## Finding the biaxial strain in the (100) plane at which Ti2SiGe (Pmma) reaches a target density

Finding the biaxial strain in the (100) plane at which the density of Ti2SiGe (Pmma) is 4.681 g/cm³, within 0.010 g/cm³, took several PBEsol calculations in VASP, which I describe below. Bear in mind that the calculations can be set up at 0, +1.5, +3 and +4.5 % and at no other settings.

My starting point was 0 %, and the result there was 4.818 g/cm³. The value so far was too high, and since stretching a crystal usually lowers its density, the next setting had to lie on the side that corrects this. I chose +1.5 %, which gave 4.749 g/cm³. The last two runs, joined by a straight line, point to about +3.0 %. I ran the nearest setting available, +3 %, which came out at 4.675 g/cm³. Since this lies within the tolerance, the search was complete after three runs.

Here are all the runs I just described, in the order I made them:

```
strain (%)  density (g/cm³)
0                     4.818
1.5                   4.749
3                     4.675
```